Which of 9 crystals that contain arsenic has a density of 5.19 g/cm³, within 0.01 g/cm³? We calculate the density one candidate at a time with PBEsol in VASP.

For all candidates, the mean atomic mass is known in advance:

```json
[
  {"candidate": "In4As3P (Pm)", "mean atomic mass (u)": 89.4},
  {"candidate": "AlGa6SbAs6 (Cm)", "mean atomic mass (u)": 72.6},
  {"candidate": "Ga4SbAs3 (Cmc2_1)", "mean atomic mass (u)": 78.2},
  {"candidate": "In5As4P (I-4m2)", "mean atomic mass (u)": 90.5},
  {"candidate": "Ga5InAs5P (P3m1)", "mean atomic mass (u)": 72.4},
  {"candidate": "AlIn2AsP2 (P3m1)", "mean atomic mass (u)": 65.6},
  {"candidate": "Al2GaIn3Sb3As3 (P31m)", "mean atomic mass (u)": 88.2},
  {"candidate": "NbAs (WC type)", "mean atomic mass (u)": 83.9},
  {"candidate": "Al2In5Sb2As5 (R3m)", "mean atomic mass (u)": 89.0}
]
```

We are guided by a trend from earlier results for crystals that contain arsenic: a higher mean atomic mass mostly comes with a higher density.

The first candidate is NbAs, with a density of 8.07 g/cm³. The value is above the target. The next candidate should have a lower mean atomic mass. Ga5InAs5P has 72.4 u, and it gives 5.19 g/cm³. This is the crystal we were after, which completes the search.